# Matching a required substitution energy within a set of antimony-doped crystals

Which of 9 antimony-doped crystals reaches a substitution energy of 2.1 eV within 0.1 eV? I address this with PET-OMat-S calculations in UPET, one candidate after another. Earlier calculations give the distance to the site's neighbours for each candidate, as summarised below.

```
candidate	crystal structure	defect	mean distance to neighbours (Å)
B2TeS2	I4_1md	Sb-doped, cell of 30 atoms	2.3173
Co	fcc	Sb-doped, cell of 27 atoms	2.6016
Hf3Ru3As2P	P-6	Sb-doped, cell of 27 atoms	2.7329
NbSiC2	P6_3mc	Sb-doped, cell of 32 atoms	2.1703
Pt4SiGe	C2/m	Sb-doped, cell of 24 atoms	2.6638
Mg4ZnO5	R-3m	Sb-doped, cell of 40 atoms	2.3289
GaP	zinc blende	Sb-doped, cell of 54 atoms	2.5717
RuTe2	Pa-3	Sb-doped, cell of 24 atoms	2.9798
Zr3SiO8	Cmmm	Sb-doped, cell of 24 atoms	2.1424
```

Since earlier results for antimony-doped crystals mostly pair a larger distance to the site's neighbours with a lower substitution energy, I use the distance to the site's neighbours to pick which candidate to try.

I begin with Sb-doped NbSiC2 and find a substitution energy of 2.7 eV.

The result exceeds the target. I therefore choose Sb-doped B2TeS2, whose distance to the site's neighbours is larger at 2.3173 Å, and obtain 2.1 eV.

This crystal matches the target of 2.1 eV within the tolerance, so it is the one I was looking for. The search took two runs.